I want to know at which pressure the density of TiCo2Sn (Heusler) comes to 8.454 g/cm³, within 0.010 g/cm³. To find out, I run PBE calculations in GPAW 26.7.0. I can only run the calculation at the following settings: 0, 1.5, 3 and 4.5 GPa.

At 0 GPa the calculation gives 8.374 g/cm³. My result is too low at this point. Since pressure raises the density, the next setting should be 1.5 GPa. It gives 8.448 g/cm³. This is within the tolerance, so the search ends here.